**Which biaxial strain in the (0001) plane brings Al3As2P (P3m1) to the desired band gap**

At which biaxial strain in the (0001) plane does the band gap of Al3As2P (P3m1) reach 2.83 eV, within 0.01 eV? To answer this I ran calculations with PBE0 in PySCF. For the structures themselves, I relied on an earlier relaxation with PBEsol. Please keep in mind that the runs are restricted to -0.5, 0, +0.5 and +1 %.

At 0 %, the first calculation gave 2.80 eV. The result is too low, but a single run cannot indicate the direction. A second run at +1 % gave 2.85 eV. On a straight line through the two latest runs, the target falls at about +0.60 %. The run at +0.5 %, the closest available, gave 2.83 eV. With 2.83 eV at +0.5 %, the target of 2.83 eV is met, after three runs.